At what biaxial strain in the (100) plane does the in-plane stress of Ga2Ru (Fddd) come to −3.563 GPa, within a tolerance of 0.800 GPa? Calculations with r2SCAN in the unnamed code are used to find out. For this question the available runs cover -2, -1, +1 and +2 % only.

The first run, at +2 %, gives 6.794 GPa. The value so far is too high, and since more stretching needs more tensile stress, the next setting to try is −1 %, which gives −3.953 GPa.

This meets the target of −3.563 GPa within the tolerance, and the search is complete. If one interpolates between the runs, the point where the value is exactly −3.563 GPa lies near −0.89 %.